The lattice parameter a of FeCoAgPb (F-43m) as a function of pressure, with a search for a target value

At which pressure does the lattice parameter a of FeCoAgPb (F-43m) reach 6.232 Å, within 0.010 Å? I answer this with PBE calculations in VASP 6.6.1. I could only run the calculations at 0, 3, 6 and 12 GPa.

The first run, at 0 GPa, gives 6.444 Å. The last result was too high. Since pressure usually shortens the lattice parameters, the target lies toward 3 GPa, and that run gave 6.379 Å. A straight line through the last two runs reaches the target at about 9.8 GPa. The nearest available setting is 12 GPa, which gives 6.238 Å. With this, the search is done. The result is within the tolerance, and it took three runs.